Calculations with PBE in VASP 6.6.1 serve to locate the biaxial strain in the (0001) plane at which Hf2Ti2AlN3 (P6_3/mmc) reaches an in-plane stress of 3.72 GPa, within 0.80 GPa. Runs are possible at -2, -1, +1 and +2 % only, so the answer has to be one of these settings.

With the setting at +2 %, the first result is 6.98 GPa.

The value so far is too high. Since more stretching needs more tensile stress, the next setting is +1 %, which gives 3.58 GPa.

This is within the tolerance, and the search ends after two runs.

For exactly 3.72 GPa, interpolation between the runs gives about +1.04 %.